Which of 12 crystals of space group R-3m that contain gold has a mean nearest-neighbour distance of 2.80 Å, within 0.03 Å? We calculate the mean nearest-neighbour distance for one candidate at a time, using r2SCAN in the unnamed plane-wave code.

For each candidate, the mean atomic mass is known in advance. The values are listed here.

| candidate | mean atomic mass (u) |
|---|---|
| Ag3Au2 | 143.5 |
| AlGaAu2O4 | 69.3 |
| AlGaAu | 97.9 |
| In3Au2Sn | 142.9 |
| NiAuO2 | 71.9 |
| CuAuO2 | 73.1 |
| NbAuN2 | 79.5 |
| Al2Tl2CoAu | 119.8 |
| HfAu3 | 192.3 |
| Al2In2CoAu | 89.9 |
| LiAuCl2 | 68.7 |
| Al2Ga2CoAu | 74.9 |

Earlier results for crystals of space group R-3m that contain gold show a trend. Those with a higher mean atomic mass mostly have a larger mean nearest-neighbour distance. I used this to choose the next candidate.

First we calculate NiAuO2. It gives 1.98 Å. Since the result is too low, we look for a higher mean atomic mass. Ag3Au2 has 143.5 u. Its result is 2.89 Å. We draw a straight line through the last two results. It meets the target at a mean atomic mass of about 136.4 u. The nearest remaining crystal is In3Au2Sn (142.9 u). Its result is 2.85 Å. That value is too high. We move to a lower mean atomic mass and take Al2Tl2CoAu, whose mean atomic mass is 119.8 u. The result is 2.57 Å. After four runs, the search did not find the wanted crystal. Its mean atomic mass should lie between 119.8 u and 142.9 u, given the search rule and the results so far. We have no untried candidate with a mean atomic mass in that range. Of the crystals we tried, In3Au2Sn came closest, with 2.85 Å.